The question addressed is which pressure gives ZrRu3C (Pm-3m) a minimum optical phonon frequency of 161.33 cm⁻¹ to within 0.40 cm⁻¹. The answer comes from a series of PET-OMat-S calculations in UPET 0.3.1. Runs are possible only at the following settings: 0, 2, 4 and 6 GPa.

Starting at 2 GPa, the workflow obtains 158.56 cm⁻¹. The value lies below the target. Since one run alone does not reveal the direction, a second run is made at 4 GPa, which gives 161.36 cm⁻¹. With this, the target of 161.33 cm⁻¹ is met within the tolerance, and no further runs are needed.